For Ta2NbCN2 (Pm), a volume per atom of 11.732 Å³ is wanted, within 0.007 Å³. The strain along [010] under uniaxial stress that gives it is found from MACE-MPA-0 calculations in MACE. Calculations can be carried out at 0, +0.75, +1.5 and +2.25 %, and at no other settings.

A first run at +2.25 % gives 11.784 Å³. +0.75 % is chosen next. The reason is that the current value is too high and stretching a crystal usually gives it more volume. The run at +0.75 % gives 11.713 Å³. By a linear estimate, about +1.15 % is needed. This is rounded to +1.5 %. There, 11.749 Å³ is obtained. The target of 11.732 Å³ is bracketed by +0.75 % and +1.5 %. These settings are neighbours, so nothing lies between them. Neither result is within the tolerance. +1.5 % gives the closest value, 11.749 Å³. The estimate from a straight line between the two is about +1.15 %.